Matching a required elastic constant C44 within crystals of the CsCl type that contain magnesium

Among 9 crystals of the CsCl type that contain magnesium, which one has an elastic constant C44 of 28.4 GPa to within 2.0 GPa? I find out by calculating candidates one by one with PET-OMAD-S, in UPET. The formation energy of each candidate is known from earlier calculations and is listed below.

| candidate | formation energy (eV/atom) |
|---|---|
| MgTl | -0.0862 |
| MgRh | -0.3899 |
| SrMg | -0.0600 |
| YMg | -0.1030 |
| MgPd | -0.6994 |
| LiMg | -0.0571 |
| LaMg | -0.1377 |
| MgAg | -0.2433 |
| MgAu | -0.5927 |

In earlier results for crystals of the CsCl type that contain magnesium, crystals with a higher formation energy mostly had a lower elastic constant C44. I rely on this when picking the next candidate.

A first calculation, for MgAg, gives an elastic constant C44 of 51.7 GPa. To bring the value down I take LiMg, whose formation energy of -0.0571 eV/atom is higher. It yields 27.8 GPa. The search is complete after two runs, since this is the crystal sought.